Our task is to find, among 9 crystals with the Heusler structure, a crystal whose Fermi velocity is 3.8 ×10⁵ m/s, within 0.2 ×10⁵ m/s. We use PBEsol in GPAW 26.7.0 and calculate one candidate after another.

The table below lists the volume per atom for each candidate, taken from earlier calculations.

```
candidate  volume per atom (Å³)
HfGaNi2                   13.59
Co2CuSn                   12.56
ScNi2Sn                   14.69
LiGa2Pd                   14.16
TiZn2Pt                   14.09
LuInAg2                   19.62
LiPd2Bi                   16.80
Ni2AuGe                   13.06
Fe2CoRh                   12.19
```

Here is a helpful pattern from earlier results: among crystals with the Heusler structure, the volume per atom and the Fermi velocity mostly rise together. So we let the volume per atom guide our choice. We start with Fe2CoRh. Its Fermi velocity comes out as 3.0 ×10⁵ m/s. We are below the target, which points to a larger volume per atom. The next candidate is Co2CuSn, with a volume per atom of 12.56 Å³, and it gives 2.5 ×10⁵ m/s. This time the rule of thumb did not work: the result for Co2CuSn moved away from the target. Other things besides the volume per atom matter, and the search goes on. Since the result is too low, the next candidate should have a larger volume per atom. We take HfGaNi2 (13.59 Å³) and get 3.6 ×10⁵ m/s. This crystal matches the target of 3.8 ×10⁵ m/s, so we are done after three runs.